Using PBEsol in PySCF, I calculate the minimum direct gap of 9 crystals with the rock-salt structure one at a time until one reaches 3.6 eV within 0.2 eV. The crystal structures used here had been relaxed beforehand with r2SCAN. The candidates and their known mean atomic mass are as follows.

| candidate | mean atomic mass (u) |
|---|---|
| MgO | 20.15 |
| CaO | 28.04 |
| RbBr | 82.69 |
| CsCl | 84.18 |
| CsI | 129.91 |
| RbCl | 60.46 |
| PbSe | 143.09 |
| PbTe | 167.40 |
| NaH | 12.00 |

The choice follows what earlier results show for crystals with the rock-salt structure, namely that the minimum direct gap tends to fall as the mean atomic mass rises. For CaO, the first candidate, the minimum direct gap comes out as 3.9 eV. Too high, so I move to a higher mean atomic mass and pick RbCl (60.46 u). The result is 4.7 eV. With RbCl the result went the wrong way, which shows that the mean atomic mass is not the only factor. I carry on. Being too high, the result pointed to a crystal with a higher mean atomic mass. That was CsCl, at 84.18 u, with a result of 4.8 eV. The result for CsCl moved away from the target, against the rule of thumb, so the mean atomic mass is not all that counts. I continue the search. Since the result is too high, we turn to a higher mean atomic mass and take CsI (129.91 u). It gives 3.7 eV. With this crystal the search is complete after four runs.